# Screening of crystals that contain bromine for effective hole mass

The task is to identify which of 11 crystals that contain bromine has an effective hole mass of 1.469 mₑ, within 0.080 mₑ. The effective hole mass is calculated for one candidate at a time with PBEsol in ABINIT 10.8.3. For each candidate, the minimum direct gap is already known from previous calculations and is listed below.

| candidate | minimum direct gap (eV) |
|---|---|
| CaBrCl (P2/m) | 4.71 |
| AgBr (rock salt) | 2.57 |
| CsGeBr3 (cubic perovskite) | 0.38 |
| K3Mo2BrO7 (P6_3/mmc) | 3.12 |
| Cs2LiBiBr6 (Fm-3m) | 3.23 |
| CsPbBr3 (cubic perovskite) | 1.44 |
| CsPbBrCl2 (P4/mmm) | 1.51 |
| CsGeBrCl2 (P4/mmm) | 0.30 |
| RbKIBr (P4/mmm) | 4.00 |
| Cs2Pb2Br3Cl3 (P-4m2) | 1.61 |
| RbBr (rock salt) | 4.19 |

The selection relies on a trend seen in earlier results for crystals that contain bromine: those with a larger minimum direct gap mostly have a larger effective hole mass. The search begins with CsGeBr3. Its effective hole mass is calculated as 0.038 mₑ. To raise the result, the next crystal has a larger minimum direct gap: CsPbBr3, at 1.44 eV. Its calculation gives 0.136 mₑ. Since the result falls short of the target, the next candidate should have a larger minimum direct gap. This is AgBr (2.57 eV), which gives 0.495 mₑ. With the result too low, a candidate with a larger minimum direct gap is selected, namely Cs2LiBiBr6 at 3.23 eV. It yields 1.455 mₑ. The target is met by Cs2LiBiBr6, at 1.455 mₑ. In total, four runs were required.